The aim is to find the strain along [0001] under uniaxial stress at which the volume per atom of Hf4WC5 (R-3m) equals 11.91 Å³ to within 0.01 Å³. I use PBE calculations carried out with CP2K. For this question I was limited to 0, +0.8, +1.6 and +2.4 %.

I start at 0 % and obtain 11.86 Å³. At this point my result was too low. It is known that stretching a crystal usually gives it more volume, so the next setting I chose was +1.6 %, and it yielded 11.96 Å³. Drawing a straight line through the two most recent results, I place the target at about +0.80 %. The calculation at +0.8 %, the closest setting available, yields 11.91 Å³. This matches the target of 11.91 Å³ within the tolerance, so I stopped the search after three runs.